For BaTe (rock salt), which strain along [111] under uniaxial stress gives a volume per atom of 42.22 Å³? A result within 0.03 Å³ counts. We find out with PBE+D3(BJ) in Quantum ESPRESSO 7.5. The calculations can be done at -4.5, -3, -1.5 and 0 %. No other settings are available.

Our first setting is 0 %. It gives 42.42 Å³.

The last value was too high. Since stretching a crystal usually gives it more volume, the right move is toward -1.5 %. The result there is 42.23 Å³. At -1.5 %, the value is 42.23 Å³. That meets the target of 42.22 Å³. It took two runs.